We determine the strain along [001] under uniaxial stress at which the volume per atom of ZnGeO3 (C2/c) reaches 13.53 Å³, within 0.02 Å³, using rigid-ion Morse calculations in LAMMPS 22 Jul 2025. Calculations are available only at 0, +1.2, +2.4 and +3.6 %.

The first run, at 0 %, gives 13.31 Å³. It is known that stretching a crystal usually gives it more volume. As the result was too low, the search moved to +1.2 % and obtained 13.39 Å³. Drawing a straight line through the last two results gives about +3.3 % for the target. At +3.6 %, the nearest setting available, the result is 13.63 Å³. A straight line through the two most recent points meets the target near +2.6 %. The run at +2.4 %, the nearest possible setting, yields 13.52 Å³. The target of 13.53 Å³ is thus met within the tolerance, and the search stops here.